Which of the crystals that contain chlorine reaches a target band gap

To identify which of 13 crystals that contain chlorine has a band gap of 2.2 eV within 0.2 eV, we calculate the candidates one at a time with r2SCAN in VASP.

We collect the formation energy of the candidates, taken from earlier calculations, in the following table.

```
candidate,formation energy (eV/atom)
RbKWCl6 (F-43m),-1.54
LiGaPdCl6 (P-31c),-1.10
CsLiCl2 (P4/nmm),-2.17
K4ZnHgCl8 (Pm),-1.74
Na3YCl6 (P2_1/c),-2.31
Cs2GeSnBr2Cl4 (I4/mmm),-1.50
K4Na4I3ClO2 (Amm2),-1.54
Cs2LiScCl6 (R-3m),-2.38
ZnBe2Cl6 (C222),-1.42
CdCl2 (Pnnm),-1.33
CsZnCl3 (cubic perovskite),-1.71
Cs3P2Cl9 (P-3m1),-1.42
PbClF (P6_3/mmc),-1.96
```

Earlier results for crystals that contain chlorine show that those with a higher formation energy mostly have a smaller band gap, and this trend guides the choice among the candidates.

For Cs2LiScCl6, the first candidate, we obtain a band gap of 4.3 eV.

The value exceeds the target, and we choose PbClF, whose formation energy is higher at -1.96 eV/atom. It gives 3.9 eV.

Being above the target, this points to a crystal with a higher formation energy, and CsZnCl3, at -1.71 eV/atom, yields 2.0 eV.

This crystal meets the requirement, and no further candidates need checking.